# Which strain along [110] under uniaxial stress gives Al7NiPt2Ru4 (P4mm) the wanted density

For Al7NiPt2Ru4 (P4mm), we vary the strain along [110] under uniaxial stress and calculate the density with r2SCAN in VASP 6.6.1 until it meets 9.39 g/cm³, within 0.01 g/cm³. The search is limited to the settings -2.4, -1.2, 0, +1.2 and +2.4 %.

The search begins at 0 %, with a result of 9.27 g/cm³.

Because stretching a crystal usually lowers its density, a result that is too low points to -2.4 % as the next setting. That run gives 9.38 g/cm³.

The target of 9.39 g/cm³ is met within the tolerance, so no further run is needed.